**Finding the biaxial strain in the (001) plane that gives HfTi3Si4 (Pm) a desired volume per atom**

At which biaxial strain in the (001) plane does the volume per atom of HfTi3Si4 (Pm) come to 15.540 Å³, within a tolerance of 0.040 Å³? To answer this, a series of r2SCAN calculations was run in VASP 6.6.1. Calculations are available only at -2, -1, 0, +1 and +2 %, so the answer can be given only in terms of these settings.

At 0 %, the initial run produces 15.337 Å³.

The value obtained so far is too low, and since stretching a crystal usually gives it more volume, the next run was placed at +1 %, which gave 15.518 Å³. No further calculation is required, as this result already lies within the tolerance.